Here the share of V replaced by Ti is varied until the net spin moment per atom of VO2 (C2/m) lies within 0.02 μB of 0.30 μB. Every run uses r2SCAN and the unnamed program. Before these calculations were made, each structure was relaxed using PBE. Runs are available at 0, 25, 50 and 75 % only, so the answer must be sought among these settings.

The first run, at 50 %, gives 0.17 μB. The value is below the target. One run alone does not show the direction to move in, so we try 25 % next and obtain 0.25 μB. A straight line through the last two runs reaches the target at about 9 %. The nearest available setting is 0 %, which gives 0.33 μB. Between 0 % and 25 % there are no further settings, and although their results straddle 0.30 μB, neither is close enough. We report 0 % as the closest, at 0.33 μB. Drawing a straight line between the two results, the target would be met at about 9 %.

All of the calculations discussed so far are summarised below, in the order in which they were made.

```json
[
  {"share replaced (%)": 50, "net moment per atom (μB)": 0.17},
  {"share replaced (%)": 25, "net moment per atom (μB)": 0.25},
  {"share replaced (%)": 0, "net moment per atom (μB)": 0.33}
]
```